## InAgBr2 (P-3m1) and its density: a scan of biaxial strain in the (0001) plane

At which biaxial strain in the (0001) plane does the density of InAgBr2 (P-3m1) come to 5.40 g/cm³, within 0.01 g/cm³? Calculations with optB88-vdW, run in SIESTA, are used to find out. Runs can be carried out at 0, +1.5, +3 and +4.5 %, and nowhere in between.

A first run at 0 % yields 5.44 g/cm³. At this stage the result is too high. It is known that stretching a crystal usually lowers its density, so the search moved to +3 %, which gave 5.33 g/cm³. On a linear estimate from the two latest runs, the target lies near +1.1 %. The nearest setting is +1.5 %, giving 5.38 g/cm³. Neither 0 % nor +1.5 % gives a result within the tolerance, although the target, 5.40 g/cm³, lies between them. The closer of the pair is +1.5 %, at 5.38 g/cm³. Interpolating linearly between them gives an estimate of about +1.0 %.

Each calculation mentioned above appears in the following table, ordered as it was run.

| strain (%) | density (g/cm³) |
|---|---|
| 0 | 5.44 |
| 3 | 5.33 |
| 1.5 | 5.38 |